We have 10 crystals of space group Pm and want one with a density of 3.266 g/cm³, allowing 0.200 g/cm³. Calculations with PBEsol in VASP are made for one candidate at a time. The table below lists the mean atomic mass of each candidate, which is already known.

| candidate | mean atomic mass (u) |
|---|---|
| KInH2S2 | 37 |
| Al2In4AsP5 | 62 |
| SiC3N4 | 15 |
| NaLaZn2Cd2P4 | 64 |
| NaTlH2O2 | 44 |
| Be3CdO4 | 25 |
| Mg2Zn2Cd4Te5Se3 | 94 |
| Co2NiPdGe4 | 72 |
| ZrTiSiGe | 60 |
| Al4Pt3Ir | 111 |

We let earlier results for crystals of space group Pm guide the choice. In those, a higher mean atomic mass mostly came with a higher density.

1. The first candidate is Co2NiPdGe4, and its density comes out as 8.771 g/cm³.
2. Too high, then, and so the next candidate should have a lower mean atomic mass. We take SiC3N4 (15 u) and find 3.353 g/cm³.

The search is finished, since this crystal comes close enough to 3.266 g/cm³. It took two runs.